We want to find the biaxial strain in the (100) plane at which WMoN2 (Pmm2) has a mean nearest-neighbour distance of 2.127 Å, allowing 0.002 Å either way. Each run is a calculation with PBEsol in CP2K. Runs are available at -3, -2, -1 and 0 % and at no other settings.

To begin, we try 0 %. The result is 2.159 Å. Our current value is too high. Because stretching a crystal usually moves its atoms apart, the next run uses -2 %, and the result is 2.139 Å. From a linear estimate through the last two runs we get about -3.2 %, so we run at the nearest available setting, -3 %. It gives 2.128 Å. That is within the tolerance, and no further runs are needed.